At what share of S replaced by Se does the volume per atom of Li2MgSnS4 (Pc) come to 23.4 Å³, to within 0.2 Å³? I looked for it with SevenNet-0, run in SevenNet. At the moment the only settings I can compute are 0, 12.5, 50, 75 and 100 %.

I started at 50 %. That gives 24.6 Å³. That is too high. One run doesn't show which way to go, so I made a second one at 100 %. It gives 26.5 Å³. From the last two runs, a linear estimate gives about 18 %. The closest available choice is 12.5 %. The result there is 23.3 Å³. That is within the tolerance, so the search stops here.

Here are all the runs, in the order I made them.

```
share replaced (%)	volume per atom (Å³)
50	24.6
100	26.5
12.5	23.3
```